Suppose we need the density of V3Ge (Pm-3n) to be 7.63 g/cm³, within 0.02 g/cm³. We find the biaxial strain in the (001) plane that achieves this by calculating with LDA in CP2K 2026.2 at one setting after another. Only a fixed set of settings is available for the runs, namely -4.5, -3, -1.5 and 0 %.

Our first calculation is at 0 %. The result is 7.40 g/cm³. The result so far is too low. Since stretching a crystal usually lowers its density, the next setting should lie on the side that corrects this, so we ran −1.5 %, which gave 7.50 g/cm³.

From a linear estimate based on the last two runs, about −3.5 % should reach the target. The closest setting available is −3 %, giving 7.63 g/cm³. This result meets the target within the tolerance, so we stopped the search at this point.

The next table gathers the runs from this section in the sequence in which they were done.

| strain (%) | density (g/cm³) |
|---|---|
| 0 | 7.40 |
| −1.5 | 7.50 |
| −3 | 7.63 |